Identifying a crystal with a target density among crystals that contain zirconium

We sought, among 15 crystals that contain zirconium, a crystal with a density of 9.9 g/cm³ to within 0.3 g/cm³. Candidates were calculated one after another with PET-OMAD-S using UPET.

The candidates and their previously known mean atomic mass are as follows.

```
candidate           mean atomic mass (u)
Zr2SiGeTe8 (Pmmm)                    109
ZrPd12Si3Ge2 (P-6)                    89
ZrHfCo4Si4 (Cmmm)                     62
ZrSi5C6 (P3m1)                        25
Zr2TiNbSi4 (Pm)                       54
ZrHfS4 (I4_1/a)                       66
ZrTiSi2 (Cmmm)                        49
ZrTi4N5 (I4/m)                        35
Zr2AlRh4Pb (R-3m)                    104
ZrTi2CN2 (I4/mmm)                     38
ZrTi3O8 (Pm)                          30
ZrHf3Mo8 (R3m)                       116
ZrSi4C5 (P3m1)                        26
Zr2HfTiO8 (C222)                      45
ZrNbN2 (I4_1/amd)                     53
```

Earlier results for crystals that contain zirconium show that those with a higher mean atomic mass mostly have a higher density. This trend was used to guide the choice among the candidates.

1. For ZrHfCo4Si4, the first candidate, the calculation yields 7.9 g/cm³.
2. Since the result is too low, ZrPd12Si3Ge2, whose mean atomic mass is higher at 89 u, was calculated next, giving 10.1 g/cm³.

The result for ZrPd12Si3Ge2, 10.1 g/cm³, lies within the tolerance, and the search ends after two runs.